Target: a density of 17.9 g/cm³ for Ir (fcc), to within 0.5 g/cm³, by varying the share of Ir replaced by Rh. Calculations were done with PBEsol in VASP. Only 0, 25, 50, 75 and 100 % can be used as settings for the runs.

At 0 % the result is 22.7 g/cm³.

Starting from an extreme setting gave a value above the target. That leaves only the settings on one side, and 25 % comes next, at 20.3 g/cm³.

From the last two runs, a linear estimate gives roughly 50 %. The run at 50 %, the closest available, yields 17.8 g/cm³.

So 50 % is the answer, with 17.8 g/cm³, found in three runs.